The density of La2Zr2O7 (Fd-3m) is to be brought to 5.9 g/cm³, within 0.1 g/cm³, by choosing the share of Zr replaced by Hf. Calculations use PBE in the unnamed plane-wave code. Only the settings 0, 25, 50, 75 and 100 % are available for calculation.

The search starts at 100 %, which gives 7.8 g/cm³. At the starting setting, which lies at one end of the range, the value came out too high. All remaining candidates lie on one side of this setting. Of these, 75 % was run next. Its result is 7.3 g/cm³. A straight line through the last two runs reaches the target at about 5 %. The nearest available setting is 0 %, which gives 5.9 g/cm³. This is within the tolerance. The search is complete.